# Searching chlorine-doped crystals for a target change in volume per atom

Out of 15 chlorine-doped crystals, we want one whose change in volume per atom comes to 2.629 %, with a tolerance of 0.200 %. The change in volume per atom is computed with SevenNet-0 in SevenNet, one candidate after another. For each candidate, the distance to the site's neighbours is known from previous calculations:

| candidate | crystal structure | defect | mean distance to neighbours (Å) |
|---|---|---|---|
| Zr2As3Se | P4mm | Cl-doped, cell of 24 atoms | 2.8973 |
| Zn3TeSeS | P3m1 | Cl-doped, cell of 36 atoms | 2.7125 |
| Cu4O3 | I4_1/amd | Cl-doped, cell of 28 atoms | 2.1240 |
| K3Ta2NbO9 | P4/mmm | Cl-doped, cell of 60 atoms | 2.4230 |
| PtIrO4 | P-42_1m | Cl-doped, cell of 24 atoms | 2.2827 |
| ZnBe3O4 | Amm2 | Cl-doped, cell of 32 atoms | 2.0837 |
| InCu3O2 | R-3m | Cl-doped, cell of 24 atoms | 2.4889 |
| Zr2CN | R-3m | Cl-doped, cell of 28 atoms | 2.5308 |
| La2O3 | C2/m | Cl-doped, −4.5% biaxial strain in the (11-20) plane, cell of 25 atoms | 2.9690 |
| NbNO | P2_1/c | Cl-doped, cell of 24 atoms | 2.4111 |
| MgZn2HgS4 | P3m1 | Cl-doped, cell of 32 atoms | 2.7216 |
| MgZnW2O8 | P2 | Cl-doped, cell of 24 atoms | 2.4169 |
| Mg4Zn3O7 | C2/m | Cl-doped, cell of 42 atoms | 2.3843 |
| RhO2 | P4_2/mnm | Cl-doped, cell of 24 atoms | 2.2630 |
| ScTaO4 | I-4m2 | Cl-doped, cell of 30 atoms | 2.5280 |

Within chlorine-doped crystals, earlier results link the two properties. Crystals with a larger distance to the site's neighbours mostly have a smaller change in volume per atom, and we pick the next candidate with this in mind.

1. The search begins with Cl-doped InCu3O2. Its change in volume per atom is 6.558 %.
2. That is too high, so we move to a crystal with a larger distance to the site's neighbours: Cl-doped La2O3, at 2.9690 Å. It gives 2.004 %.
3. A linear estimate from the last two results points to a distance to the site's neighbours of roughly 2.9031 Å. The closest candidate left is Cl-doped Zr2As3Se, at 2.8973 Å, which gives -0.055 %.
4. The result for Cl-doped Zr2As3Se breaks the rule of thumb, a reminder that the distance to the site's neighbours is not the only factor. The search continues. We are below the target. The next crystal, Cl-doped ScTaO4, has a smaller distance to the site's neighbours (2.5280 Å) and gives 3.467 %.
5. Fitting a straight line to the last two results gives a distance to the site's neighbours of about 2.6159 Å. The best match left is Cl-doped Zr2CN (2.5308 Å), which comes out at 2.764 %.

This crystal meets the target of 2.629 % within the tolerance, so we stop after five runs.